**Finding the right biaxial strain in the (001) plane for a chosen volume per atom in ReWO6 (P4/mmm)**

At which biaxial strain in the (001) plane does the volume per atom of ReWO6 (P4/mmm) reach 12.7 Å³, within 0.1 Å³? Calculations with PBEsol in VASP 6.6.1 can answer this. Runs were possible at a fixed set of settings only. These were -3.6, -2.4, -1.2 and 0 %.

A first calculation at 0 % gives 13.6 Å³. The current value is too high. Here the physics helps, since stretching a crystal usually gives it more volume. The next setting is therefore −1.2 %. It gives 13.3 Å³.

Fitting a straight line to the last two runs gives about −3.6 %. So the next run is at −3.6 %. It gives 12.7 Å³. This is close enough to the target of 12.7 Å³. The search stops after three runs.